### WSe3 (P4/ncc): volume per atom as controlled by share of W replaced by Mo

Target: a volume per atom of 27.339 Å³ ± 0.040 Å³ for WSe3 (P4/ncc). The setting varied is share of W replaced by Mo, and each run is a PBE+D3(BJ) calculation in the unnamed code. The available settings are limited to 0, 25, 50, 75 and 100 %.

The search begins at 100 %, which yields 27.142 Å³. An undershoot at the very first run, which used the outermost setting, leaves a single direction open. Moving one step in that direction, to 50 %, gives 27.558 Å³. From a linear estimate the target should lie at roughly 76 %. The run is made at 75 %, the closest available setting, and returns 27.343 Å³. This is within the tolerance of the target, so the search ends here.